Here the biaxial strain in the (11-20) plane is varied until the calculated band gap of CdSnO3 (R32) lies within 0.01 eV of 0.43 eV. All runs use PBE in SIESTA. The available settings are -3, -1.5, 0, +1.5 and +3 %, and runs at any other setting are not possible.

The first run, at +3 %, gives 0.23 eV. With the starting setting at the edge of what is available and its result below the target, the search can only proceed in one direction. It moves to +1.5 %, where the calculation returns 0.30 eV. A linear estimate based on the last two runs gives about -1.3 %, and the run at the nearest available setting, -1.5 %, results in 0.43 eV. This result lies within the tolerance around the target of 0.43 eV, so the search stops here after three runs.